To find which of 12 crystals that contain platinum reaches a maximum zone-centre phonon frequency without LO shift of 198 cm⁻¹, to within 9 cm⁻¹, the candidates go through PBEsol calculations in the unnamed plane-wave code one at a time.

The following table lists the mean nearest-neighbour distance of the candidates, known from earlier calculations.

```
candidate       structure  mean nearest-neighbour distance (Å)
PtIr               P4/mmm                                 2.74
ThPt2Si2           I4/mmm                                 2.58
Ag3Pt              I4/mmm                                 2.82
Al3NiPtIr            P4mm                                 2.55
Hf2AlPt2Sb          I-42d                                 2.66
LuPt4P2          P4_2/mnm                                 2.41
MnFeNiPt             P4mm                                 2.53
Zn2NiPt              Pmmm                                 2.55
TaPt3          Cu3Au type                                 2.79
MnCoPtGe            F-43m                                 2.58
Ti2Al2Cu2PdPt       P-4m2                                 2.63
PtRhMo6              Pm-3                                 2.53
```

Within crystals that contain platinum, earlier results link a larger mean nearest-neighbour distance to a lower maximum zone-centre phonon frequency without LO shift in most cases. That link steers the choice. The first candidate is PtRhMo6, with a maximum zone-centre phonon frequency without LO shift of 275 cm⁻¹. The result is too high. Aiming lower, we pick a candidate with a larger mean nearest-neighbour distance, namely Ti2Al2Cu2PdPt with 2.63 Å, and obtain 319 cm⁻¹. With Ti2Al2Cu2PdPt, the result drifts away from the target instead of toward it, so factors besides mean nearest-neighbour distance play a part. The search moves on. Since the result is too high, the search turns to TaPt3, whose mean nearest-neighbour distance is larger at 2.79 Å. Its result is 162 cm⁻¹. If the last two results are joined by a straight line, the target falls at a mean nearest-neighbour distance of roughly 2.75 Å. Of the remaining crystals, PtIr (2.74 Å) is nearest, and it yields 194 cm⁻¹. This is the crystal the search was looking for, found after four runs.